We sought, among 13 crystals that contain arsenic, a crystal with a band gap of 0.69 eV, within 0.07 eV. The band gap was calculated for one candidate at a time with r2SCAN in GPAW 26.7.0. The atomic positions and cell parameters used were those obtained from a previous PBE relaxation.

Known values of mean atomic mass for the candidates are collected in the table below.

| candidate | mean atomic mass (u) |
|---|---|
| Na2NiAs2 (Cmcm) | 50.90 |
| BaFe2As2 (I4/mmm) | 79.77 |
| K2NaAlAsP (Ima2) | 39.01 |
| GaCuAsCl (Cc) | 60.91 |
| Ga4In4As3P5 (P1) | 69.86 |
| Al5As2P3 (Imm2) | 37.77 |
| Al2GaBAs4 (Pm) | 54.27 |
| AlGa3As2P2 (Cm) | 55.99 |
| PdPtAsI (P3m1) | 125.83 |
| RuAsP (Pmn2_1) | 68.99 |
| Al3GaB2As6 (Cm) | 51.82 |
| Al4SbAsP2 (P-42m) | 45.82 |
| Al2Ga2InAs4P (Cm) | 63.89 |

Earlier results for crystals that contain arsenic show that those with a higher mean atomic mass mostly have a smaller band gap, and this trend was used to guide the choice of candidates.

The calculation for GaCuAsCl, the first candidate, gives 0.53 eV.

This is too low, so a crystal with a lower mean atomic mass was chosen next: Al2GaBAs4, with a mean atomic mass of 54.27 u. It gives 0.70 eV.

This crystal is therefore the one sought, and the search ends here.